## Identifying a crystal with a target maximum zone-centre phonon frequency without LO shift among crystals of space group P3_121

Which of 8 crystals of space group P3_121 has a maximum zone-centre phonon frequency without LO shift of 944.6 cm⁻¹, within 6.0 cm⁻¹? We calculated the maximum zone-centre phonon frequency without LO shift with MACE-MPA-0 in MACE, one candidate at a time.

The volume per atom of each candidate, known from earlier calculations, is listed in the following table.

| candidate | volume per atom (Å³) |
|---|---|
| NiPO4 | 14.304 |
| GeO2 | 14.367 |
| TiO2 | 19.723 |
| GaBiO4 | 16.481 |
| CaLi2SiO4 | 11.146 |
| Li2SiPbO4 | 12.145 |
| InNO4 | 10.577 |
| GaSbO4 | 16.097 |

For crystals of space group P3_121, earlier results indicate that the maximum zone-centre phonon frequency without LO shift is mostly lower where the volume per atom is larger. The search made use of this relation. The first candidate, GaSbO4, gives a maximum zone-centre phonon frequency without LO shift of 792.5 cm⁻¹. With the value below the target, the search moved to CaLi2SiO4, a crystal with a smaller volume per atom (11.146 Å³), which gives 942.6 cm⁻¹. With 942.6 cm⁻¹, CaLi2SiO4 meets the target of 944.6 cm⁻¹ after two runs.